A hunt through crystals of space group I-4m2 that contain arsenic for a given formation energy

Among 10 crystals of space group I-4m2 that contain arsenic, we search for one with a formation energy of -0.6234 eV/atom, within 0.0200 eV/atom, calculating each candidate in turn with PBEsol in VASP. The following table collects the volume per atom of each candidate, as known from earlier calculations.

| candidate | volume per atom (Å³) |
|---|---|
| In3Sb2As | 32.458 |
| In2CuAsTe2 | 29.186 |
| GaSb2As3 | 27.898 |
| SnAs2Te4 | 29.122 |
| In3SbAs2 | 30.335 |
| Al2BAs2P | 18.869 |
| Al3Ga4BiAs6 | 23.940 |
| SrNiCuAs2 | 17.644 |
| Al3As2N | 17.695 |
| GaIn2AsP2 | 24.394 |

For crystals of space group I-4m2 that contain arsenic, earlier results link the two properties: where the volume per atom is larger, the formation energy is mostly higher too. That pattern steers the search.

For GaIn2AsP2, the first candidate, the calculation returns -0.2328 eV/atom. Too high. We turn to SrNiCuAs2, whose volume per atom is smaller at 17.644 Å³, and obtain -0.6114 eV/atom. The result meets the target of -0.6234 eV/atom, so this crystal is the answer.